Pressure as a means of adjusting the mean nearest-neighbour distance of ZnPtO3 (Cmcm)

The question was at which pressure the mean nearest-neighbour distance of ZnPtO3 (Cmcm) comes to 2.040 Å, within 0.001 Å. We answered it with SevenNet-l3i5 calculations in SevenNet. The calculations are limited to 0, 2, 4 and 6 GPa.

The first run, at 0 GPa, gave 2.048 Å. So far the result is too high. It is known that pressure usually brings the atoms closer together. The search therefore moves to 4 GPa. There the value is 2.040 Å. This lies within the tolerance of the target value. No further runs are needed.